Finding the biaxial strain in the (0001) plane that gives Y2AlInN4 (P3m1) a chosen in-plane stress

We want the biaxial strain in the (0001) plane at which Y2AlInN4 (P3m1) has an in-plane stress of 1.344 GPa. A deviation of up to 0.200 GPa is acceptable. The calculations use PBEsol in VASP 6.6.1. Only the settings -1, -0.5, +0.5 and +1 % are open to us.

We begin at +0.5 %. The result is 0.732 GPa. At this point the value is too low. A known fact helps here: more stretching needs more tensile stress. It points the search toward +1 %. The value for +1 % is 1.425 GPa. This falls within the tolerance. No further runs are needed.